This entry seeks the strain along [100] under uniaxial stress at which Al2GaAs2P (Cm) has a density of 3.69 g/cm³. A deviation of 0.01 g/cm³ is accepted. The runs use PBE in the unnamed plane-wave code. Only the settings 0, +1.2, +2.4 and +3.6 % are available for runs.

Starting at 0 % gives a value of 3.72 g/cm³. The value so far is too high. It is known that stretching a crystal usually lowers its density. The next setting is chosen on the side this points to. That setting is +2.4 %. It gives 3.67 g/cm³.

The last two runs define a straight line. It meets the target at about +1.4 %. At +1.2 %, the nearest setting, the value is 3.70 g/cm³. The tolerance is met. The search is complete after three runs.